The task was to determine the share of Ru replaced by Ir that brings the lattice parameter b of Ru (hcp) to 4.671 Å within 0.002 Å. I used HSEsol+SOC in the unnamed plane-wave code for this. Runs are possible only at the following settings: 0, 25, 50, 75 and 100 %.

A first run at 75 % gave a value of 4.667 Å. The result is too low, but a single run cannot indicate the direction. A second run at 25 % gave 4.643 Å.

Since the last step led away from the target, I went to the other side, to 100 %, obtaining 4.671 Å. With this result the target is met within the tolerance, after three runs.